The search covers 11 crystals that contain indium. Target: an estimated Vickers hardness of 3.1 GPa, within 0.1 GPa. Each candidate is calculated in turn, with PET-OMAD-S in UPET.

Each candidate has a formation energy from earlier calculations. These are listed below.

```json
[
  {"candidate": "AlIn3Sb2As2 (C2)", "formation energy (eV/atom)": -0.160},
  {"candidate": "Al2InP3 (Imm2)", "formation energy (eV/atom)": -0.443},
  {"candidate": "AlGa2In3Sb6 (C2)", "formation energy (eV/atom)": -0.087},
  {"candidate": "Al3Ga3InSb7 (Cm)", "formation energy (eV/atom)": -0.109},
  {"candidate": "In3SbAs2 (Imm2)", "formation energy (eV/atom)": -0.147},
  {"candidate": "In5Sb4As (R3m)", "formation energy (eV/atom)": -0.086},
  {"candidate": "AlIn6As7 (I-4m2)", "formation energy (eV/atom)": -0.224},
  {"candidate": "GaIn3As3N (Pm)", "formation energy (eV/atom)": -0.096},
  {"candidate": "In7Sb4As3 (Cm)", "formation energy (eV/atom)": -0.114},
  {"candidate": "Ga4In2Sb3AsP2 (P1)", "formation energy (eV/atom)": -0.188},
  {"candidate": "Al2GaIn3N6 (P31m)", "formation energy (eV/atom)": -0.512}
]
```

The choice is guided by earlier results for crystals that contain indium. There, a higher formation energy usually means a lower estimated Vickers hardness.

1. First up: AlIn6As7, with a calculated estimated Vickers hardness of 4.0 GPa.
2. The result exceeds the target. So the search moves to a higher formation energy, picking In3SbAs2 (-0.147 eV/atom). The result is 3.4 GPa.
3. A straight line through the last two results puts the target at a formation energy of about -0.109 eV/atom. Of the remaining candidates, Al3Ga3InSb7 comes nearest, at -0.109 eV/atom. It gives 3.9 GPa.
4. Al3Ga3InSb7 breaks the rule of thumb. Its result lies further from the target. So the formation energy is not all that counts. A candidate with a higher formation energy should bring the value down. The next one is In5Sb4As, whose formation energy is -0.086 eV/atom, and it gives 3.1 GPa.

This is the crystal that was looked for. The search took four runs.